We searched for the biaxial strain in the (001) plane that brought the band gap of Si2GeN4 (Cc) to 4.899 eV, within 0.010 eV, using HSE06@PBE calculations in GPAW 26.7.0. Before these calculations, the structures were relaxed with PBE. Calculations were possible only at -3, -2, -1 and 0 %, so the search was restricted to these settings.

We started at 0 %, which gave 4.725 eV. The opening run sat at one end of the range of settings, and its result was too low. That left settings on one side only, and the run at -2 % that followed gave 4.905 eV. This was within the tolerance, and the search ended there. By interpolating between the runs, we estimated that exactly 4.899 eV lay at about -1.93 %.